Pressure required for a target volume per atom in Co3MoSi3Ge (R3)

The question here is at which pressure the volume per atom of Co3MoSi3Ge (R3) reaches 12.04 Å³, within 0.02 Å³. Calculations with PBEsol in VASP are used to answer it. Calculations can be run only at the following settings: 0, 2, 4 and 6 GPa.

The first run, at 4 GPa, gives 11.81 Å³.
The value so far is too low. Since pressure lowers the volume per atom, the next run moves to 0 GPa, which gives 12.04 Å³.
This is within the tolerance, so the search ends here after two runs.